Target: a band gap of 2.62 eV, within 0.10 eV, for one of 12 crystals that contain aluminium. Calculations are done one at a time with RPBE in GPAW. Structures used here were first relaxed at the PBE level.

Listed below is the mean atomic mass of every candidate, known in advance.

| candidate | structure | mean atomic mass (u) |
|---|---|---|
| Hf8AlGa3 | P422 | 138.7 |
| Al3Sb2P | I-4m2 | 59.2 |
| YAl5N6 | P3m1 | 25.7 |
| LuAlBi2O6 | R3 | 71.6 |
| AlSb | zinc blende | 74.4 |
| AlIn3O6 | R-3 | 46.7 |
| AlGaInN3 | Cm | 42.3 |
| Al5BN6 | P3m1 | 19.1 |
| Al4RhRu3 | Im-3m | 64.3 |
| Al4CoAgRu2 | R-3m | 59.6 |
| Al2CuPt | Cm | 78.1 |
| Al2In4As3P3 | Cm | 69.2 |

Guide for the choice: in earlier results for crystals that contain aluminium, a higher mean atomic mass mostly comes with a smaller band gap.

First candidate: Al4RhRu3, with a band gap of 0.00 eV.

The result is below target. Next comes YAl5N6, whose mean atomic mass is lower at 25.7 u, and it gives 2.60 eV.

Close enough to 2.62 eV, so this crystal is the answer. Stopped after two runs.